# Adjusting pressure to reach a set maximum atomic spin moment for Mn4Ni3Pd (Im-3m)

For Mn4Ni3Pd (Im-3m), the pressure giving a maximum atomic spin moment of 3.05 μB within 0.01 μB is sought by calculation (LDA, VASP). Only the following settings are open for runs: 0, 4, 8 and 12 GPa.

First run at 4 GPa: 2.98 μB. Result too low, direction unknown from one point. Run at 12 GPa gives 2.84 μB.

A linear estimate gives about 0.0 GPa. Run at 0 GPa, nearest possible: 3.05 μB. The target was 3.05 μB, and this result is within tolerance. Done.